# Finding a given electron affinity among films with (11-20) faces

Candidates: 9 films with (11-20) faces. Target electron affinity 3.27 eV ± 0.07 eV. One calculation per candidate, BLYP, SIESTA 5.4.2. Structures relaxed beforehand with PBEsol.

From earlier calculations, band gap is already available for each candidate:

| candidate | crystal structure | film | band gap (eV) |
|---|---|---|---|
| ZnTe(11-20) | wurtzite | 4.3 Å | 3.16 |
| LuYO3(11-20) | P3m1 | 5.4 Å | 2.50 |
| GaAlAs2(11-20) | R3m | 16.0 Å | 1.14 |
| GaInAs2(11-20) | P3m1 | 8.3 Å | 1.29 |
| Ga3SbAsP(11-20) | P3m1 | 4.1 Å | 1.48 |
| SnGeSiC(11-20) | R3m | 7.5 Å | 0.19 |
| ScAlN2(11-20) | R-3m | 7.6 Å | 0.73 |
| Al4C3(11-20) | R-3m | 5.0 Å | 0.31 |
| ScInO3(11-20) | R3c | 8.1 Å | 2.12 |

Guide for the search: in earlier results for films with (11-20) faces, electron affinity mostly falls as band gap rises, a larger band gap going with a smaller electron affinity.

1. Began with GaAlAs2(11-20), which gives 3.67 eV.
2. Above target, so larger band gap next: Ga3SbAsP(11-20), band gap 1.48 eV, gives 3.26 eV.

Accepted as the crystal looked for. Total: two runs.